This section searches 10 crystals that contain carbon for a bulk modulus of 167.1 GPa within 6.0 GPa, calculating one candidate after another with PET-OMat-S in UPET.

Earlier calculations give the following values of volume per atom for the candidates.

```
candidate,structure,volume per atom (Å³)
Ti3Fe6Sn2C,P-3m1,12.668
TaSi3C4,P3m1,11.435
Zr2Si3C5,P3m1,12.848
CoCuBC,Amm2,8.318
KIn2SbC,P4mm,28.692
Si2SnC3,I-4m2,12.242
Ta5NbC2N4,Cm,11.760
SiC,rock salt,8.365
Si7C5,Cm,12.705
Si6GeSnC4,Cm,13.870
```

Among crystals that contain carbon, a larger volume per atom has in earlier results mostly gone with a lower bulk modulus. The choice of candidates follows this rule. The first candidate is TaSi3C4, with a bulk modulus of 198.1 GPa. The result exceeds the target. The next candidate has a larger volume per atom: Si6GeSnC4 (13.870 Å³), giving 133.1 GPa. A linear estimate gives about 12.596 Å³ for the volume per atom required. Among the candidates not yet calculated, Ti3Fe6Sn2C is closest at 12.668 Å³. Its result is 161.5 GPa. This crystal is the one sought, and the search ends after three runs.